## Which biaxial strain in the (100) plane gives AlIn4P5 (Imm2) the wanted volume per atom

The volume per atom of AlIn4P5 (Imm2) is to be brought to 24.827 Å³ (tolerance 0.040 Å³) by varying the biaxial strain in the (100) plane. Each run uses PBE in GPAW. Available settings for the runs: -2.4, -1.6, -0.8 and 0 %. No other values can be run.

Run 1, at 0 %, gives 25.083 Å³. Value too high at this point. Because stretching a crystal usually gives it more volume, the correction points toward −0.8 %. Run at −0.8 %: 24.816 Å³. That meets the target 24.827 Å³ within tolerance. Search stopped after two runs. For exactly 24.827 Å³, interpolation gives about −0.767 %.